Which strain along [001] under uniaxial stress brings Ti2SnPb3O9 (Cm) to the wanted minimum direct gap?

We calculate the minimum direct gap of Ti2SnPb3O9 (Cm) with PBEsol in VASP at several values of the strain along [001] under uniaxial stress, and stop when it reaches 2.45 eV within 0.01 eV. At present the workflow accepts just the settings -4.5, -3, -1.5 and 0 %.

Our first run uses 0 % and returns 2.60 eV. At the outermost setting the first run gives a value that is too high. The remaining candidates all lie on one side, and the next run, with -3 %, gives 2.53 eV. We move in the right direction but fall short, so the next run is at -4.5 %, further on. It yields 2.45 eV. This falls within the tolerance, which completes the search in three runs.